Which of 10 crystals of space group I4/mmm has an elastic constant C33 of 475.10 GPa, within 20.00 GPa? We calculate the elastic constant C33 with PET-OMat-S in UPET, one candidate at a time.

The table below collects the mean nearest-neighbour distance of the candidates, taken from earlier calculations.

```
candidate  mean nearest-neighbour distance (Å)
ZrNb2CN2                                  2.21
Ta2Nb3CN4                                 2.19
Zr4CN3                                    2.30
In4Cu3                                    2.79
NbW4                                      2.76
Sn5Te4S                                   3.06
Mn2Al                                     2.41
Fe2NiPt                                   2.54
CoIr2Si6                                  2.40
Nb8Cr                                     2.79
```

Earlier results for crystals of space group I4/mmm show that those with a larger mean nearest-neighbour distance mostly have a lower elastic constant C33. We use this to guide the choice of the next candidate.

1. The first candidate is In4Cu3, with an elastic constant C33 of 83.65 GPa.
2. The value lies below the target. We therefore choose a crystal with a smaller mean nearest-neighbour distance, namely Ta2Nb3CN4 (2.19 Å), which gives 504.82 GPa.
3. From a linear estimate, a mean nearest-neighbour distance of about 2.23 Å should hit the target. Of the remaining crystals, ZrNb2CN2 is closest at 2.21 Å, and its result is 486.72 GPa.

This result meets the tolerance, so this crystal is the one we wanted.